Screening crystals of space group R-3 for a target mean nearest-neighbour distance

Among 14 crystals of space group R-3, we seek one with a mean nearest-neighbour distance of 1.580 Å ± 0.030 Å, computing candidates in turn with PBE using Quantum ESPRESSO. For guidance, the mean atomic mass of each candidate is listed:

| candidate | mean atomic mass (u) |
|---|---|
| AgSbO3 | 55.5 |
| La2ZrPbO6 | 67.2 |
| LiRuF6 | 27.7 |
| Ti8O13 | 28.1 |
| Zr8O13 | 44.7 |
| CdTiO3 | 41.7 |
| Rb2LiOs2O6 | 59.5 |
| Hf8O13 | 77.9 |
| Na2PtO6 | 37.5 |
| NaBiH6 | 29.8 |
| TaNbH2O6 | 37.2 |
| CaPdCl6 | 44.9 |
| GaInO3 | 46.5 |
| KSbN2O8 | 26.4 |

Earlier results for crystals of space group R-3 show that a higher mean atomic mass mostly goes with a larger mean nearest-neighbour distance, which guides the choice.

First, Hf8O13 is calculated: 2.093 Å. Too high. A lower mean atomic mass is needed, so Zr8O13 (mean atomic mass 44.7 u) is calculated, giving 2.106 Å. The result of Zr8O13 moved away from the target, against the rule of thumb, so the mean atomic mass is not all that counts. The search continues. Since the value lies above the target, we turn to LiRuF6, whose mean atomic mass is lower at 27.7 u. It gives 1.907 Å. Since the value lies above the target, we turn to KSbN2O8, whose mean atomic mass is lower at 26.4 u. It gives 1.556 Å. This crystal meets the target of 1.580 Å, ending the search after four runs.